To identify which of 11 crystals that contain iron reaches a maximum instantaneous d-shell moment of 1.54 μB within 0.05 μB, the maximum instantaneous d-shell moment is calculated candidate by candidate with PBEsol+DMFT as implemented in w2dynamics 1.1.5 on the bands of Quantum ESPRESSO 7.5. The geometries used here had been obtained beforehand by relaxation with r2SCAN. The DMFT results are for the paramagnetic state at 600 K.

The maximum lasting d-shell moment of each candidate, known from earlier calculations, is listed in the following table.

```
candidate    structure  max. lasting moment of a d shell (μB)
FeCoRuGe          R-3m                                   2.70
FeSi2           P4/mmm                                   0.20
FeNi6Sn         P4/mmm                                   2.60
FeSe         rock salt                                   3.80
Fe4Co2SiGe       P-4m2                                   2.48
Al8FeRuOs2          Pm                                   0.67
FePt3       Cu3Au type                                   2.92
MnFe            P4/mmm                                   0.66
Fe4C3O            R-3m                                   1.31
YFeCo             Imma                                   1.73
FeNi3       Cu3Au type                                   2.56
```

Earlier results indicate that, within crystals that contain iron, the maximum instantaneous d-shell moment mostly rises with the maximum lasting d-shell moment: those with a larger maximum lasting d-shell moment have a larger maximum instantaneous d-shell moment. The search was directed on this basis.

The first crystal examined is FeNi6Sn, and its maximum instantaneous d-shell moment is 2.80 μB. This result is too high, so a crystal with a smaller maximum lasting d-shell moment is taken next: FeSi2, with a maximum lasting d-shell moment of 0.20 μB. It gives 1.57 μB. This crystal is therefore the one that was sought, and the search was concluded after two runs.